The question here is which of 10 crystals of two elements has a maximum zone-centre phonon frequency without LO shift of 304.74 cm⁻¹, within 4.00 cm⁻¹. The maximum zone-centre phonon frequency without LO shift is calculated with PET-OMat-S in UPET, one candidate at a time.

The mean atomic mass of each candidate is already known and is listed below.

```
candidate   structure  mean atomic mass (u)
PdTe        rock salt                 117.0
HfAl          WC type                 102.7
Al2Ru          I4/mmm                  51.7
Cu2Ir          I4/mmm                 106.4
Ni3Au            R-3m                  93.3
TaW3             Ama2                 183.1
CuRu3           P-6m2                  91.7
Fe5Ni2           C2/m                  56.7
ScAl3      Cu3Au type                  31.5
Co2Cu          I4/mmm                  60.5
```

Among crystals of two elements, a higher mean atomic mass has mostly gone with a lower maximum zone-centre phonon frequency without LO shift in earlier results. That helped decide which candidate to try. The first calculation, for Co2Cu, gave 262.54 cm⁻¹. The result lies below the target. The next candidate was ScAl3, with a lower mean atomic mass of 31.5 u, and it gave 329.48 cm⁻¹. Drawing a straight line through the last two results, the target should lie near a mean atomic mass of 42.2 u. The closest remaining candidate is Al2Ru (51.7 u), which gave 433.37 cm⁻¹. The result for Al2Ru did not follow the rule of thumb and moved away from the target. The mean atomic mass is clearly not the only thing that matters, so I kept going. Since the result is above the target, I moved to a higher mean atomic mass and took Fe5Ni2 (56.7 u), which gave 302.92 cm⁻¹. Since that is close enough to 304.74 cm⁻¹, this crystal is the one the search was meant to find, and the search ends after four runs.